Objective: a mean nearest-neighbour distance of 1.911 Å ± 0.003 Å for Zr3HfO8 (I-42m), reached by adjusting the share of Zr replaced by Ti. Method: MACE-MPA-0, run in MACE. No settings other than 0, 33.3, 66.7 and 100 % can be run.

A first run at 0 % gives a value of 2.074 Å.
With 66.7 %, the next run gives 1.910 Å. This follows from the first run, which used the outermost setting and returned a value that was too high, so only one side of the range was left to search.
That meets the target of 1.911 Å within the set tolerance, so no further runs are needed.